Matching a target density across crystals of two elements

Which of 10 crystals of two elements has a density of 1.79 g/cm³, within 0.20 g/cm³? We calculate the density one candidate at a time with rev-vdW-DF2 in CP2K. The table lists the mean atomic mass of each candidate, which is already known.

| candidate | structure | mean atomic mass (u) |
|---|---|---|
| Zr2Si | R-3m | 70 |
| SrSe | rock salt | 83 |
| TiO2 | Fd-3m | 27 |
| Li3Bi | Fm-3m | 57 |
| RuGe | Pnma | 87 |
| InSe | R3m | 97 |
| V2W | I4/mmm | 95 |
| TiC | rock salt | 30 |
| InSn | NiAs type | 117 |
| WSe3 | P4/ncc | 105 |

For crystals of two elements, earlier results link a higher mean atomic mass to a higher density in most cases, and we pick candidates accordingly.

We begin with Li3Bi and obtain a density of 4.96 g/cm³. The result is too high. Next comes TiO2, whose mean atomic mass is lower at 27 u, and it yields 1.80 g/cm³. The search therefore ends with this crystal as the one we are looking for.